My aim was to find the pressure for which the lattice parameter a of KHf2AsO6 (Amm2) comes to 8.103 Å with an accuracy of 0.006 Å. I did this with PET-MAD-S 1.6+D3(BJ) in UPET 0.3.1. The settings available to me were 0, 3, 6 and 9 GPa, and no others.

I began with a run at 6 GPa, which gave 8.065 Å.

Because pressure usually shortens the lattice parameters, and my value was too low, I tried 0 GPa next and obtained 8.142 Å.

A linear estimate from the last two runs put the target at about 3.0 GPa. I could not use that value exactly, so I ran 3 GPa instead and obtained 8.102 Å.

Because this result is within the tolerance of the target, I did not need any further runs.